## Searching among crystals that contain nitrogen for a given minimum optical phonon frequency

Which of 8 crystals that contain nitrogen has a minimum optical phonon frequency of 165.5 cm⁻¹, within 4.0 cm⁻¹? We calculate the minimum optical phonon frequency for one candidate at a time, using revPBE+D3(BJ) in CP2K. We start from values found in earlier calculations. The following table gives the volume per atom for each candidate.

| candidate | structure | volume per atom (Å³) |
|---|---|---|
| In2AsN | P-4m2 | 21.456 |
| GaN | wurtzite | 11.565 |
| BN | wurtzite | 5.816 |
| ZnSiN2 | P3m1 | 10.354 |
| ZnGeN2 | R3m | 11.651 |
| ZnGeN2 | P3m1 | 11.632 |
| Al2InP2N | P3m1 | 18.054 |
| ZnSnN2 | P3m1 | 13.705 |

We can make use of earlier results for crystals that contain nitrogen. In those, the volume per atom and the minimum optical phonon frequency mostly move in opposite directions, so a larger volume per atom points to a lower minimum optical phonon frequency.

Our first calculation is for Al2InP2N. The minimum optical phonon frequency is 54.4 cm⁻¹. The result falls short of the target. So we look for a smaller volume per atom and take ZnSnN2, with 13.705 Å³. Its result is 92.6 cm⁻¹. The value is below the target. We therefore choose ZnGeN2 (P3m1), which has a smaller volume per atom of 11.632 Å³, and obtain 121.7 cm⁻¹. From the last two points, a straight line gives a volume per atom of about 8.512 Å³ for the target. We pick ZnSiN2, whose volume per atom of 10.354 Å³ is nearest, and obtain 165.1 cm⁻¹. That value is near enough to the target, and we stop here with this crystal.